There are 11 crystals that contain tellurium to choose from. We want one with a density of 4.215 g/cm³, give or take 0.100 g/cm³. Each candidate is calculated in turn with r2SCAN in VASP.

One property is known from the start: the mean atomic mass. The table lists it for every candidate.

| candidate | mean atomic mass (u) |
|---|---|
| SnTe3 (Fm-3m) | 125.4 |
| NiBTe3 (cubic perovskite) | 90.5 |
| Te3Se (Cu3Au type) | 115.4 |
| PbTe (NiAs type) | 167.4 |
| BiTe (R-3m) | 168.3 |
| TiTe2 (P4_2/nmc) | 101.0 |
| NaInTe (P-6m2) | 88.5 |
| Mg3CdTe4 (Cmmm) | 87.0 |
| HgTe (P4/mmm) | 164.1 |
| La3Te4 (I-43d) | 132.4 |
| Sr2TeS (P4/mmm) | 83.7 |

Earlier results give a useful hint, at least for crystals that contain tellurium. The mean atomic masses and densities mostly move together. So a candidate with a higher mean atomic mass likely has a higher density. The first candidate is HgTe. Its density comes out at 9.963 g/cm³. The result is above the target. We turn to a crystal with a lower mean atomic mass: Sr2TeS, at 83.7 u. Its result is 4.219 g/cm³. This crystal is the one that was sought, and the search stops.